Finding a crystal with a given maximum zone-centre phonon frequency without LO shift among crystals of four elements

The question was which of 15 crystals of four elements reaches a maximum zone-centre phonon frequency without LO shift of 431.1 cm⁻¹ within 30.0 cm⁻¹, and we answered it by calculating one candidate at a time with SevenNet-0+D3(BJ) in SevenNet.

The bulk modulus of every candidate is available from earlier calculations and is collected here.

| candidate | structure | bulk modulus (GPa) |
|---|---|---|
| Al2GaIn4P7 | R3m | 71.85 |
| ZnBe2Cd3Se6 | P1 | 59.18 |
| NaBiAsBr | R3m | 28.66 |
| ZnAl2Se2S2 | Cmm2 | 50.49 |
| ScAlGaN3 | Cc | 175.44 |
| Sc2ZnSiO6 | P2_1/c | 183.29 |
| AlInSi2O7 | C2/m | 155.27 |
| NaCeTi2O6 | Fm-3m | 187.59 |
| ScGa2InO6 | Cm | 117.65 |
| InCdBiTe | R3m | 38.99 |
| HfSi2SnO8 | I-4m2 | 209.63 |
| KLaSn2O6 | P4/mmm | 142.26 |
| KScSn2O6 | Amm2 | 119.92 |
| Zr3HfSe6S2 | Pm | 33.41 |
| SrHf2PbO6 | Imm2 | 167.36 |

Among crystals of four elements, a higher bulk modulus has mostly gone with a higher maximum zone-centre phonon frequency without LO shift in earlier results, and this guides which candidate to try. The first candidate is SrHf2PbO6, whose maximum zone-centre phonon frequency without LO shift comes out as 795.4 cm⁻¹. This is too high, so we turned to a crystal with a lower bulk modulus: ZnBe2Cd3Se6, whose bulk modulus is 59.18 GPa, gives 511.3 cm⁻¹. Too high, so a lower bulk modulus was needed next. InCdBiTe, with a bulk modulus of 38.99 GPa, yields 149.1 cm⁻¹. Joining the last two results by a straight line suggests a bulk modulus of roughly 54.71 GPa. The closest remaining candidate is ZnAl2Se2S2, at 50.49 GPa, which yields 409.8 cm⁻¹. The target, 431.1 cm⁻¹, is thus matched within the tolerance, and the search ends with this crystal after four runs.